Calculations with PBE in CP2K 2026.2 are used to find the pressure at which the lattice parameter c of Na3ScAs2 (Cmmm) comes to 3.62 Å, allowing a deviation of 0.01 Å. Only the settings 0, 2, 4 and 8 GPa are accessible to calculation.

The search begins at 0 GPa, where the value obtained is 3.71 Å.

The next run uses 2 GPa and gives 3.62 Å. This setting was chosen because the value so far was too high, and pressure usually shortens the lattice parameters.

This value lies within the tolerance, so no further runs are needed.